Question: which of 9 crystals of space group P-3m1 that contain oxygen reaches a density of 7.2 g/cm³, within 0.1 g/cm³? Candidates are taken one by one and calculated with PBE in GPAW. The table below gives the known mean atomic mass of each candidate.

| candidate | mean atomic mass (u) |
|---|---|
| Ba2SrTi3O9 | 43.32 |
| CaNb2Pb3O9 | 66.10 |
| W2MoO9 | 50.64 |
| Au2SnPbO4 | 97.98 |
| SiCO4 | 17.35 |
| LaTiO3 | 46.95 |
| MoTe2O9 | 41.26 |
| Na3TaNb2O9 | 38.65 |
| Ba2MnSnO6 | 54.43 |

Earlier results for crystals of space group P-3m1 that contain oxygen show that those with a higher mean atomic mass mostly have a higher density. This guides the choice of the next candidate.

First calculated: LaTiO3, giving 5.8 g/cm³. The result is too low. We move to a crystal with a higher mean atomic mass, CaNb2Pb3O9 (66.10 u), which gives 7.2 g/cm³. Since this lies within the tolerance, the search ends with this crystal.